Using SCAN in VASP, the Fermi velocity is calculated candidate by candidate until one of the 11 crystals that contain platinum comes within 0.080 ×10⁵ m/s of 4.928 ×10⁵ m/s. Before these calculations, the crystal structures had been relaxed with PBE. For each candidate, the table gives the mean atomic mass, which is known beforehand.

```
candidate,structure,mean atomic mass (u)
Ni2PdPt,P4/mmm,105
CoNiCuPt,P4mm,94
InAuPdPt,Pmm2,153
Co2NiPt,P4/mmm,93
Ni3Pt,Cu3Au type,93
Fe3Pt,Cu3Au type,91
Co2PdPt,P4/mmm,105
AlAgPtIr,P4mm,131
NiCu2Pt,P3m1,95
CoNiPdPt,P4mm,105
NiPtRu2,P3m1,114
```

Within crystals that contain platinum, earlier results point to a higher Fermi velocity for those with a higher mean atomic mass, in most cases. This serves as a guide in the search.

The first candidate is Ni2PdPt, and its Fermi velocity comes out as 3.597 ×10⁵ m/s.

Too low. The search turns to AlAgPtIr, whose mean atomic mass of 131 u is higher, and finds 4.957 ×10⁵ m/s.

Here the search is complete. This is the crystal that matches 4.928 ×10⁵ m/s.